Sequential PBEsol calculations in VASP are used to identify, among 13 crystals that contain thallium, a crystal with an effective hole mass of 0.482 mₑ within 0.070 mₑ.

For each candidate, the band gap is available from earlier calculations and is given in the table below.

| candidate | structure | band gap (eV) |
|---|---|---|
| ScTlAg2S4 | I-4 | 0.823 |
| Ti2TlSbO6 | Amm2 | 1.700 |
| CsTlF3 | Fm-3m | 1.909 |
| TlCu7O4 | C2/m | 0.522 |
| CsTiTlH6 | P3m1 | 1.524 |
| CaScTlN2 | R3m | 1.835 |
| Tl2Au2SnS4 | Ibam | 0.836 |
| GaTlS2 | I222 | 0.353 |
| Na2TlAgO2 | I4mm | 0.712 |
| Tl2CdCl4 | I4/mmm | 2.662 |
| InTlAg2I4 | I422 | 0.749 |
| AlTlAsP | Cc | 0.396 |
| AlGaTlP3 | Imm2 | 0.839 |

Previous results for crystals that contain thallium establish a tendency for the effective hole mass to be larger where the band gap is larger. The search makes use of this. The first candidate, Tl2Au2SnS4, gives an effective hole mass of 0.991 mₑ. This is above the target, so the next candidate has a smaller band gap: GaTlS2, with a band gap of 0.353 eV. It gives 0.492 mₑ. This crystal meets the criterion. The search ends after two runs.